Picking a crystal by surface energy from films that contain aluminium

I look among 17 films that contain aluminium for one with a surface energy of 1.242 J/m², to within 0.050 J/m². Each candidate is calculated in turn with MACE-MPA-0+D3(BJ) in MACE 0.3.16. Earlier calculations give the following mean nearest-neighbour distance for the candidates:

```
candidate          crystal structure    film  mean nearest-neighbour distance (Å)
AlGaInAs3(11-20)                P3m1   4.1 Å                               2.4597
ZnAl4As4Se(11-20)                R3m   6.0 Å                               2.4135
Al4SbAs3(010)                     Cm   8.2 Å                               2.4585
Al2InP2N(11-20)                 P3m1   3.7 Å                               2.1160
Al2O3(001)                      C2/m   5.5 Å                               1.7572
ScAlGaN3(11-20)                 P3m1   8.1 Å                               1.9095
Al2GaAs2P(010)                  Imm2  18.0 Å                               2.3831
TaAlO4(010)                     Pbcn  11.4 Å                               1.8432
Al4GaP5(100)                   I-4m2   5.8 Å                               2.3143
AlP(11-20)                  wurtzite   7.7 Å                               2.3149
Al2Ga3Sb5(100)                 I-4m2   8.8 Å                               2.6419
Al4GaAs5(100)                    I-4  13.5 Å                               2.4617
Al2GaIn2As5(010)                  Cm   6.2 Å                               2.4729
GaAlN2(11-20)                   P3m1   7.9 Å                               1.8676
AlInP2(11-20)                    R3m   8.0 Å                               2.3859
AlN(001)                   rock salt  16.2 Å                               1.9959
Al4GaSb5(11-20)                  R3m   8.7 Å                               2.6463
```

For films that contain aluminium, earlier results suggest that the surface energy is mostly lower where the mean nearest-neighbour distance is larger. I pick candidates on that basis. I begin with AlInP2(11-20) and get 0.878 J/m². Below target, so I go to Al2InP2N(11-20), with a smaller mean nearest-neighbour distance of 2.1160 Å, and get 0.566 J/m². For Al2InP2N(11-20) the value went the wrong way despite its mean nearest-neighbour distance, so the rule of thumb does not hold every time. The search continues. Since the value is too low, I pick Al2O3(001), whose mean nearest-neighbour distance is smaller at 1.7572 Å. Result: 1.230 J/m². This is the crystal sought. Search finished after three runs.